This entry identifies which of 13 crystals that contain phosphorus has a formation energy of 0.26 eV/atom, within 0.04 eV/atom. It calculates the formation energy for one candidate at a time with PBE in CP2K 2026.2.

The table below lists the volume per atom for each candidate, taken from earlier calculations.

<table>
<tr><th>candidate</th><th>volume per atom (Å³)</th></tr>
<tr><td>K2PH4N (Pm)</td><td>18.935</td></tr>
<tr><td>TaNb3As2P2 (Pmm2)</td><td>16.948</td></tr>
<tr><td>CsRbTi4P2C2 (I4mm)</td><td>24.475</td></tr>
<tr><td>Ga4SbAs2P (P-42m)</td><td>24.724</td></tr>
<tr><td>Ga5BP3N3 (Cm)</td><td>14.929</td></tr>
<tr><td>AlBPN (Pmm2)</td><td>11.306</td></tr>
<tr><td>InBSbP (P3m1)</td><td>22.485</td></tr>
<tr><td>LiTlSnP2 (P-4m2)</td><td>27.978</td></tr>
<tr><td>CoWP (Pnma)</td><td>12.156</td></tr>
<tr><td>Bi4P (I4/mmm)</td><td>29.101</td></tr>
<tr><td>Al2Ga2Sb3P (P-4m2)</td><td>27.842</td></tr>
<tr><td>PtPb3P2 (P1)</td><td>26.431</td></tr>
<tr><td>GaPO4 (I-4)</td><td>15.537</td></tr>
</table>

Earlier results for crystals that contain phosphorus show that those with a larger volume per atom mostly have a higher formation energy. This guides the choice of candidates.

A calculation for PtPb3P2, the first candidate, gives a formation energy of 0.00 eV/atom.

That is too low, so the next candidate has a larger volume per atom: Bi4P, with a volume per atom of 29.101 Å³. It gives 0.29 eV/atom.

This crystal is the one the search looks for, so the search stops here.